Which of 12 films that contain hafnium has a work function of 2.708 eV, within 0.070 eV? To find out, we calculate the work function with PBEsol in VASP, one candidate at a time. Earlier calculations already give the mean nearest-neighbour distance of each candidate, as listed in the following table.

| candidate | crystal structure | film | mean nearest-neighbour distance (Å) |
|---|---|---|---|
| HfTiN(100) | Cmmm | 13.9 Å | 2.11 |
| HfWO4(001) | P2_1 | 10.3 Å | 2.00 |
| HfSi(100) | – | 10 Å, Hf at the surface | 2.54 |
| Hf2Al3Cu(010) | Cm | 4.3 Å | 2.67 |
| HfTi2N3(010) | C2/c | 9.2 Å | 2.07 |
| HfN(110) | rock salt | 7.9 Å | 2.16 |
| HfAlCo2(110) | – | 9 Å, Al at the surface | 2.52 |
| HfTiCN(110) | P4/mmm | 11.0 Å | 2.13 |
| HfSi2(100) | Fddd | 3.8 Å | 2.51 |
| HfTa(11-20) | R-3m | 10.6 Å | 2.87 |
| HfVIr6(111) | – | 9 Å, V at the surface | 2.60 |
| Hf2TiC2O(110) | I4/mmm | 9.1 Å | 2.14 |

A useful guide here comes from earlier results for films that contain hafnium. In these, a larger mean nearest-neighbour distance is mostly found together with a larger work function, and we chose candidates accordingly.

The first candidate is HfN(110), and its work function comes out as 3.677 eV.

Since we are above the target, we look for a smaller mean nearest-neighbour distance. For HfWO4(001) it is 2.00 Å, and the result is 2.708 eV.

This crystal is therefore the one we set out to find, with 2.708 eV as the target, and no further candidates needed checking.